**Picking a crystal by its density from crystals that contain selenium**

In this exercise I search 15 crystals that contain selenium for a density of 4.60 g/cm³, within 0.06 g/cm³, calculating one candidate at a time with PBE in the unnamed code. The following table gives the known mean atomic mass of every candidate.

```
candidate           mean atomic mass (u)
ZnBe3Se4 (P-43m)                   51.04
ZnCd3Se3S (R3m)                    83.95
LiInSe2 (I-42d)                    69.93
ZnCdSe2 (P3m1)                     83.93
Mg3ZnSe4 (Pm-3m)                   56.77
Ge3PbTeSe3 (Cm)                    98.70
Ba4ZnCd3Se4O4 (Pm)                 83.24
Zn2Cd2SeS3 (P3m1)                  66.34
Mg2Hg2SeS3 (R3m)                   78.12
Na3NbSe4 (I-43m)                   59.72
Sn4PbTe4Se (I4mm)                 127.14
In3TlCdAs4Se (R3m)                103.99
CaMg2HgSe4 (R3m)                   75.65
ZnCd3Se3S (Pm)                     83.95
Zn3CdHgSe5 (Imm2)                  90.40
```

To pick candidates, I rely on what earlier results show for crystals that contain selenium: those with a higher mean atomic mass mostly have a higher density.

I start with Ge3PbTeSe3. The calculation gives 5.83 g/cm³. Too high. The next candidate should have a lower mean atomic mass, so I pick Na3NbSe4 (59.72 u), which gives 3.74 g/cm³. By a straight line through the two latest results, the target should lie at a mean atomic mass near 75.76 u. The remaining crystal closest to this is CaMg2HgSe4 (75.65 u). Its result is 5.40 g/cm³. A straight line through the last two results puts the target at a mean atomic mass of about 67.97 u. Of the candidates left, Zn2Cd2SeS3 comes nearest (66.34 u), and it gives 4.62 g/cm³. This is the crystal I was looking for, so the search ends after four runs.